We sought, among 12 crystals of four elements, a crystal with a minimum direct gap of 1.3 eV, within 0.1 eV. The minimum direct gap was calculated for one candidate at a time with HSE06@PBE in GPAW. Structural relaxation had been carried out with PBE+D3(BJ) before the present calculations.

The candidates and their known mean atomic mass are as follows.

```
candidate   structure  mean atomic mass (u)
LiBH8O7           P-1                     8
Bi2BrClO2      P2_1/m                    94
Al2GaBN4         Amm2                    24
In6TeSe2S3         Cm                    89
HfPtSe2S2       P-3m1                    99
NbInP2Br2          Pm                    72
Cs2Na2Br2O     I4/mmm                    70
Sb2PI2Cl       Pmc2_1                    94
GeSn2Se4S2         Cm                    77
ZnAl2SiO6       P-3m1                    24
AlB5P3N3           C2                    18
ZnCd2SnO4        Amm2                    59
```

For crystals of four elements, earlier calculations indicate that the minimum direct gap is mostly smaller where the mean atomic mass is higher. This relation informed the order in which candidates were examined.

The calculation for AlB5P3N3, the first candidate, gives 2.6 eV.

The value lies above the target. The next candidate, Cs2Na2Br2O, has a higher mean atomic mass of 70 u and yields 2.4 eV.

This is too high, so a crystal with a higher mean atomic mass was chosen next: Sb2PI2Cl, with a mean atomic mass of 94 u. It gives 1.3 eV.

The search thus ends with this crystal, whose value agrees with the target of 1.3 eV within the tolerance.